### Locating a prescribed ionisation energy among films that contain gallium

Among 9 films that contain gallium, a crystal is sought whose ionisation energy lies within 0.030 eV of 5.169 eV. The ionisation energy is obtained candidate by candidate from PBE calculations in VASP 6.6.1.

Earlier calculations provide the band gap for every candidate, as set out in the following table.

| candidate | crystal structure | film | band gap (eV) |
|---|---|---|---|
| Ga2S3(11-20) | R-3c | 12.4 Å | 1.253 |
| AlGaSbP(11-20) | P3m1 | 6.2 Å | 0.506 |
| Al3GaIn2N6(10-10) | P31m | 9.9 Å | 1.263 |
| AlGaIn2Sb4(010) | Cm | 4.5 Å | 1.095 |
| AlGa2AsP2(11-20) | P3m1 | 4.0 Å | 1.920 |
| GaAs(11-20) | wurtzite | 8.1 Å | 1.361 |
| AlGa2InAs4(11-20) | R3m | 10.3 Å | 0.857 |
| Al3Ga3Sb3As2P(10-10) | P31m | 18.8 Å | 0.492 |
| AlGaAsN(11-20) | R3m | 5.3 Å | 0.571 |

For films that contain gallium, a larger band gap has mostly been accompanied by a higher ionisation energy in earlier results. This relation is used to direct the search.

The search started from Al3Ga3Sb3As2P(10-10), for which the calculated ionisation energy is 4.515 eV.

The last result is too low, so a crystal with a larger band gap was taken next: AlGa2InAs4(11-20), with a band gap of 0.857 eV. It gave 4.989 eV.

A linear estimate from the last two results suggests a band gap of roughly 0.996 eV. The closest remaining candidate is AlGaIn2Sb4(010), with 1.095 eV, whose calculation yielded 4.886 eV.

The outcome for AlGaIn2Sb4(010) departs from the rule of thumb, as it moved away from the target. This shows that band gap alone does not decide the matter. The search goes on. Since the value falls short of the target, the next candidate was chosen with a larger band gap. This is GaAs(11-20), at 1.361 eV, and the result was 5.180 eV.

The result matches the target of 5.169 eV, so this is the crystal that was looked for.